## The biaxial strain in the (0001) plane required for a given minimum direct gap of Al2O3 (R-3c)

This entry determines the biaxial strain in the (0001) plane at which Al2O3 (R-3c) attains a minimum direct gap of 6.025 eV, within a tolerance of 0.030 eV. The calculations use PBEsol and were run in GPAW. Before these calculations, the structures were relaxed with a different method, PBE. Calculations can be performed only at the following settings: -3.6, -2.4, -1.2 and 0 %.

A first calculation at -3.6 % yields 6.354 eV. The next run uses -1.2 % and gives 6.006 eV. It was chosen because the first run, at a setting at one end of the range, had given a value that was too high, which left only settings on one side. The result is thus close enough to the target, and the search is complete after two runs. An interpolation between the runs places the exact value of 6.025 eV at approximately -1.33 %.